## Adjusting biaxial strain in the (0001) plane to reach a target mean nearest-neighbour distance for SnPbTeS (R3m)

The question is which biaxial strain in the (0001) plane brings the mean nearest-neighbour distance of SnPbTeS (R3m) to 2.963 Å, within 0.002 Å. It is answered by PBEsol calculations carried out with VASP. Runs are available at -1.2, 0, +1.2 and +2.4 % and at no intermediate or further settings.

Starting at 0 %, the calculated value is 2.975 Å. It is known that stretching a crystal usually moves its atoms apart. With the current value too high, this points to −1.2 % as the next setting. The run gave 2.963 Å. This meets the target within the tolerance. The search stops here, with two runs made in total.